Matching a wanted density of states near the Fermi level within crystals of space group Pm that contain sulfur

This section looks for a density of states near the Fermi level of 0.34 states/eV per atom, within 0.01 states/eV per atom, among 8 crystals of space group Pm that contain sulfur. We compute the density of states near the Fermi level of each candidate separately, with LDA in VASP 6.6.1.

The table below gives the volume per atom of every candidate. These values come from earlier calculations.

```
candidate  volume per atom (Å³)
GeSnTe2S2                24.264
TiSnTe2S2                24.823
CdFeSb2S2                19.738
CdCoSb2S2                19.848
SiSnTe2S2                23.769
MnCdSb2S2                20.258
TaVS5                    19.448
HfSnTe2S2                26.513
```

In earlier results for crystals of space group Pm that contain sulfur, the volume per atom and the density of states near the Fermi level mostly move in opposite directions. A larger volume per atom thus points to a lower density of states near the Fermi level. This guides the choice.

We start with SiSnTe2S2. The calculated density of states near the Fermi level is 0.39 states/eV per atom.

Too high. The next candidate should have a larger volume per atom. GeSnTe2S2, at 24.264 Å³, gives 0.40 states/eV per atom.

This result goes the wrong way. By the rule of thumb, GeSnTe2S2 should have come closer. Clearly the volume per atom is not the only factor. The search continues. Since the result is too high, TiSnTe2S2 comes next. Its volume per atom of 24.823 Å³ is larger. The calculation gives 0.34 states/eV per atom.

This meets the target of 0.34 states/eV per atom, so the search ends here.